Looking for a target Debye temperature among crystals of space group I-4

Which of these 11 crystals of space group I-4 reaches a Debye temperature of 303.3 K (within 8.0 K)? We check one candidate after another with PET-OMAD-S calculations in UPET 0.3.1. For each candidate, the volume per atom is already known from earlier calculations:

| candidate | volume per atom (Å³) |
|---|---|
| ZrSnS4 | 28.3 |
| LiGa2AgTe4 | 29.6 |
| HfCuAgHgS4 | 22.0 |
| AlInAg2Te4 | 31.6 |
| Al2CdS4 | 22.1 |
| Be2GeSnP4 | 18.4 |
| ZnAg2GeTe4 | 29.8 |
| Mg2VGaP4 | 21.9 |
| Sc2CdSe4 | 28.8 |
| VBi2PO8 | 12.2 |
| Ga2HgSe4 | 25.3 |

In earlier results for crystals of space group I-4, the crystals with a lower Debye temperature were mostly the ones with a larger volume per atom, so we use the volume per atom to guide the search. Starting with HfCuAgHgS4, we get 183.6 K. That is too low, so we pick a crystal with a smaller volume per atom next: Be2GeSnP4, whose volume per atom is 18.4 Å³. It gives 456.0 K. A linear estimate from the last two results points to a volume per atom of roughly 20.4 Å³. The closest remaining candidate is Mg2VGaP4, at 21.9 Å³, which gives 298.1 K. This crystal meets the target of 303.3 K within the tolerance, and the search ends.